### The volume per atom of crystals of space group P-43m and the selection of a candidate

In this section, 11 crystals of space group P-43m were searched for one with a volume per atom of 26.7 Å³ to within 0.5 Å³. The runs were made one after another with revPBE+D3(BJ) in CP2K.

The values of the mean atomic mass, known in advance for each candidate, are collected below.

```
candidate,mean atomic mass (u)
GaIn3As4,89.23
Ga4Sb3P,84.39
Al3GaP4,34.32
GaB3P4,28.26
Ga4Sb3As,89.89
Cd4Te3Se,113.93
Cd4SeS3,78.10
GaIn3P4,67.26
Hg4Te3Se,158.02
Cd4TeSe3,101.77
Cd4Se3S,89.83
```

The selection was guided by earlier results for crystals of space group P-43m, in which the volume per atom was mostly larger where the mean atomic mass was higher. The search began with GaB3P4, which gave 13.1 Å³. The value lay below the target. The next candidate therefore had a higher mean atomic mass: Cd4Te3Se, with 113.93 u, which gave 32.6 Å³. A linear estimate from the last two results placed the target near a mean atomic mass of 88.01 u. The closest remaining candidate was GaIn3As4, with 89.23 u, which gave 26.8 Å³. It was thus the crystal that had been looked for, with a result matching the target of 26.7 Å³.